A search among crystals of two elements for a given volume per atom: progress report

This search covers 10 crystals of two elements. The aim is a volume per atom of 13.038 Å³, with a tolerance of 0.400 Å³, and the volume per atom is computed with SevenNet-0 in SevenNet 0.13.0 for one candidate at a time.

The following table lists the mean atomic mass of each candidate, known before the search.

\begin{tabular}{lrr}
\hline
candidate & structure & mean atomic mass (u) \\
\hline
In4C3 & R-3m & 70.76 \\
VSi2 & P6\_422 & 35.70 \\
PtBi2 & P31m & 204.35 \\
LuAg2 & I4/mmm & 130.24 \\
BN & wurtzite & 12.41 \\
AlPd2 & Pnma & 79.94 \\
WSi2 & P6/mmm & 80.00 \\
Al2Cu & antifluorite & 39.17 \\
TiIn3 & Imm2 & 98.08 \\
CrAs & Pnma & 63.46 \\
\hline
\end{tabular}

Earlier results for crystals of two elements show that those with a higher mean atomic mass mostly have a larger volume per atom. We use this to guide the choice of candidates.

The first candidate is WSi2, and its volume per atom comes out as 14.193 Å³. The result is above the target, which points to a crystal with a lower mean atomic mass. Next is In4C3 (70.76 u), giving 16.661 Å³. This is a step away from the target. In4C3 does not follow the rule of thumb, so the mean atomic mass cannot be the whole story. Since the value is too high, we picked VSi2, which has a lower mean atomic mass of 35.70 u. The result is 12.802 Å³. With this value inside the tolerance, the search is complete and this crystal is the answer.